The aim of this search is to find which of 10 point defects in crystals that contain scandium has a defect formation energy of 4.5 eV, within 0.2 eV. The defect formation energy is calculated with PBE in CP2K for one candidate at a time.

The following table collects the maximum shift of a host atom of every candidate, taken from earlier calculations.

```
candidate,crystal structure,defect,max. shift of a host atom (Å)
Sc2AlGaN4,P4/mmm,"Al-on-Ga antisite, cell of 32 atoms",0.1
Ba2ScTaO6,P4/mmm,"Cu interstitial, cell of 31 atoms",0.5
CsScBr2Cl,Cmmm,"Cs vacancy, +2.25% biaxial strain in the (110) plane, cell of 29 atoms",0.1
Sc2AlN3,P-3m1,"Al-on-Sc antisite, cell of 24 atoms",0.1
Cs2KScCl6,Fm-3m,"K-on-Cs antisite, cell of 30 atoms",0.0
ScAl2,cubic Laves,"Al-on-Sc antisite, cell of 24 atoms",0.1
Sc3Al4GaN8,R-3m,"N vacancy (next to 3 Al and 3 Sc), cell of 31 atoms",0.1
ScTaO4,Cmmm,"Ta-on-Sc antisite, cell of 24 atoms",0.2
ScTe,P6_3/mmc,"Sc interstitial, cell of 33 atoms",0.3
ScAl2InN4,P2/m,"N vacancy (next to 3 Al, 1 In and 2 Sc), cell of 31 atoms",0.3
```

Among point defects in crystals that contain scandium, earlier results show that those with a larger maximum shift of a host atom mostly also have a higher defect formation energy. This trend guided the choice of candidates.

For the K-on-Cs antisite in Cs2KScCl6, the first candidate, the defect formation energy is 0.5 eV. With the result too low, the Sc interstitial in ScTe is chosen next for its larger maximum shift of a host atom of 0.3 Å. It gives 4.6 eV. This meets the target: the Sc interstitial in ScTe has a value of 4.6 eV, close enough to 4.5 eV, found after two runs.